Search over strain along [0001] under uniaxial stress for a target band gap of WS2 (R3m)

For WS2 (R3m), the strain along [0001] under uniaxial stress is varied until the band gap comes to 1.209 eV, within 0.005 eV. The calculations use G0W0@PBE in VASP 6.6.1. The crystal structures had been relaxed beforehand with PBE+D3(BJ). No settings other than -1.5, -1, -0.5 and 0 % can be run.

Run 1, at 0 %: 1.307 eV. Because the first run sat at the edge of the range and its value was too high, the search can only move in one direction. -1 % is next and yields 1.240 eV. A straight line through the last two runs reaches the target at about -1.46 %. The nearest available setting is -1.5 %, which gives 1.211 eV. That meets the target of 1.209 eV. Search complete.

All runs described above are listed below in the order in which they were made.

```
strain (%),band gap (eV)
0,1.307
-1,1.240
-1.5,1.211
```